For TaNbVN3 (P-6), the biaxial strain in the (0001) plane is varied until the density comes to 9.81 g/cm³ within 0.05 g/cm³. Runs use UPET 0.3.1 with PET-MAD-S 1.6. Calculations can be run at -4.5, -3, -1.5 and 0 % and at no other settings.

At -1.5 %, the first calculation gives 9.67 g/cm³. The value is too low, and stretching a crystal usually lowers its density. The next setting is therefore -3 %, with a result of 9.90 g/cm³. The target 9.81 g/cm³ lies between the results for the neighbouring settings -3 % and -1.5 %, but neither is within the tolerance. The closest is -3 %, with 9.90 g/cm³. A straight line between the two results reaches the target at about -2.4 %.